Here we search among 11 crystals that contain tungsten for one with a Young's modulus of 68 GPa, within 2 GPa. Each candidate is calculated in turn with rVV10 in the unnamed plane-wave code.

Earlier calculations provide the mean nearest-neighbour distance of every candidate. We collect them in the following table.

```json
[
  {"candidate": "ReWTeS3 (P2_1/m)", "mean nearest-neighbour distance (Å)": 2.474},
  {"candidate": "Ag2WSe4 (I-42m)", "mean nearest-neighbour distance (Å)": 2.482},
  {"candidate": "W2Te3Se (P3m1)", "mean nearest-neighbour distance (Å)": 2.708},
  {"candidate": "WMoO6 (P2_1/m)", "mean nearest-neighbour distance (Å)": 1.791},
  {"candidate": "WS2 (P6_3/mmc)", "mean nearest-neighbour distance (Å)": 2.440},
  {"candidate": "PtWTe4 (P2/m)", "mean nearest-neighbour distance (Å)": 2.754},
  {"candidate": "WO2 (R3m)", "mean nearest-neighbour distance (Å)": 2.066},
  {"candidate": "TaWS4 (P-6m2)", "mean nearest-neighbour distance (Å)": 2.469},
  {"candidate": "WSnSe2S2 (P3m1)", "mean nearest-neighbour distance (Å)": 2.594},
  {"candidate": "WMoO6 (Pmn2_1)", "mean nearest-neighbour distance (Å)": 1.791},
  {"candidate": "TaW3Se2S6 (P3m1)", "mean nearest-neighbour distance (Å)": 2.478}
]
```

For crystals that contain tungsten, earlier results suggest that the Young's modulus is mostly lower where the mean nearest-neighbour distance is larger. We let this guide the search. TaWS4 goes first, with a Young's modulus of 81 GPa. To bring the result down, we choose WSnSe2S2, whose mean nearest-neighbour distance is larger at 2.594 Å. The calculation gives 59 GPa. Drawing a straight line through the last two points, we expect the target at a mean nearest-neighbour distance of roughly 2.543 Å. Ag2WSe4, with 2.482 Å, is nearest among those left. Its result is 34 GPa. The result for Ag2WSe4 moved away from the target, against the rule of thumb, so the mean nearest-neighbour distance is not all that counts. We carry on with the search. To bring the result up, we choose ReWTeS3, whose mean nearest-neighbour distance is smaller at 2.474 Å. The calculation gives 68 GPa. With this result inside the tolerance, the search has found its crystal after four runs.